This search determines the pressure that brings the density of TiPbSO2 (P4mm) to 7.568 g/cm³, within 0.070 g/cm³. Calculations use PBE and are performed in Quantum ESPRESSO 7.5. Runs are available only at the following settings: 0, 5, 10 and 20 GPa.

First run: setting 5 GPa, result 6.539 g/cm³. The current result is too low. It is known that pressure raises the density. Accordingly, 20 GPa is chosen next. Result: 7.562 g/cm³. The result agrees with the target of 7.568 g/cm³ within the tolerance. The search is complete after two runs.